## Crystals that contain platinum: a search by mean nearest-neighbour distance

We look for a crystal with a mean nearest-neighbour distance of 2.5935 Å, allowing 0.0300 Å. There are 10 candidates, all crystals that contain platinum. The calculations use PET-OMAD-S in UPET, one candidate at a time. Known values of the mean atomic mass for all candidates:

| candidate | structure | mean atomic mass (u) |
|---|---|---|
| PtRu | CsCl type | 148 |
| PdPt3As8 | R-3 | 108 |
| Nb2PtIrMo4 | Pm | 120 |
| Na8PtIrO8 | P4/m | 39 |
| AgPt3 | Cu3Au type | 173 |
| PtSi | NiAs type | 112 |
| PtO2 | rutile | 76 |
| GaPt6As | P4/mmm | 164 |
| K2PtC2 | P-3m1 | 59 |
| Pt3Ge | Cu3Au type | 164 |

For crystals that contain platinum, those with a higher mean atomic mass mostly have a larger mean nearest-neighbour distance. This guides the choice.

First candidate: K2PtC2. Result: 2.0931 Å. Below the target. The next candidate, PtRu, has a higher mean atomic mass of 148 u. It gives 2.6625 Å. That is too high. So a crystal with a lower mean atomic mass is next: Nb2PtIrMo4, with 120 u. It gives 2.5615 Å. Result: no crystal found. The runs so far and the search rule place the mean atomic mass between 120 u and 148 u. No untried candidate lies in that range. The closest value came from Nb2PtIrMo4, with 2.5615 Å.